Picking a crystal by effective electron mass from crystals that contain cadmium

I go through 8 crystals that contain cadmium one by one, calculating the effective electron mass with r2SCAN in VASP, until one is within 0.01 mₑ of 0.28 mₑ. The structures were relaxed beforehand with PBEsol, not with the method used here.

Earlier calculations give the following band gap for the candidates:

```
candidate   structure  band gap (eV)
Mg4ZnCdO6       P-3m1          2.795
Cd5Te4Se          I-4          1.214
Be3Cd3SeS5       P3m1          2.186
MgCd3Se2S2       Amm2          1.688
Mg3CdF8          Cmmm          5.711
MgCdGeSnO6         R3          2.208
MgAl4CdO8       F-43m          4.283
ZnCdGe4O10       Amm2          1.526
```

I go by a trend from earlier results for crystals that contain cadmium: the ones with a larger band gap mostly also have a larger effective electron mass.

First candidate: ZnCdGe4O10. Its effective electron mass comes out as 0.23 mₑ. Since the value is too low, I pick Be3Cd3SeS5, whose band gap is larger at 2.186 eV. Result: 0.28 mₑ. This is the crystal sought. Search finished after two runs.